Here the strain along [0001] under uniaxial stress is varied until the basal-plane product of resistivity and mean free path of Be (hcp) lies within 0.2 ×10⁻¹⁶ Ω m² of 19.9 ×10⁻¹⁶ Ω m². Every run uses LDA and the program FLEUR MaX-R8.1. The crystal structures had been relaxed beforehand with PBEsol. The calculations can be carried out only at the following settings: -2.4, -1.2, 0, +1.2 and +2.4 %.

The first run, at 0 %, gives 17.6 ×10⁻¹⁶ Ω m².

The value is below the target. One run alone does not show the direction to move in, so we try −1.2 % next and obtain 16.5 ×10⁻¹⁶ Ω m².

From a linear estimate, about +2.5 % should hit the target. The closest available setting is +2.4 %, and its result is 20.0 ×10⁻¹⁶ Ω m².

The value is now close enough to 19.9 ×10⁻¹⁶ Ω m², and no further runs are needed.